At which pressure does the lattice parameter b of Al3CoNiCu (Cmcm) reach 8.18 Å, within 0.01 Å? We answer this with calculations using PET-OMAD-S in UPET 0.3.1. Settings in between cannot be run. The allowed settings are 0, 3, 6 and 9 GPa.

We start at 0 GPa. The result is 8.25 Å. So far the result is too high. Since pressure usually shortens the lattice parameters, we move to 3 GPa. The result is 8.22 Å. By a straight line through the last two points, the target lies at about 7.0 GPa. We run at 6 GPa, the nearest setting. This gives 8.19 Å. This result matches 8.18 Å within the tolerance. So the search is complete.

Here are all of these runs in one table. The first row is the earliest run.

\begin{tabular}{lr}
\hline
pressure (GPa) & b (Å) \\
\hline
0 & 8.25 \\
3 & 8.22 \\
6 & 8.19 \\
\hline
\end{tabular}